### Finding the share of W replaced by Mo that gives W2SeS3 (single layer) a chosen lattice parameter b

At what share of W replaced by Mo does the lattice parameter b of W2SeS3 (single layer) come to 5.708 Å, give or take 0.006 Å? This search answers the question with GFN1-xTB calculations run in tblite. Runs are available at 0, 25, 50, 75 and 100 % and at no other settings.

The first run, at 25 %, gives 5.608 Å.

This is too low. With a single run we cannot tell which direction to move, so a second run is made at 75 %. It gives 5.669 Å.

The result moved the right way but is still short of the target, so we go on to 100 %, which gives 5.708 Å.

The result is close enough to the target of 5.708 Å, and no further runs are needed.